We look for the pressure at which GaAlSb2 (P-4m2) has a lattice parameter a of 4.386 Å, within 0.007 Å, using PBEsol calculations in CP2K 2026.2. Calculations are available only at the following settings: 0, 2, 4 and 6 GPa.

A first calculation at 2 GPa yields 4.330 Å. The value so far is too low. Since pressure usually shortens the lattice parameters, the next run moves to 0 GPa, which gives 4.382 Å. Here the result meets the tolerance, and the search ends.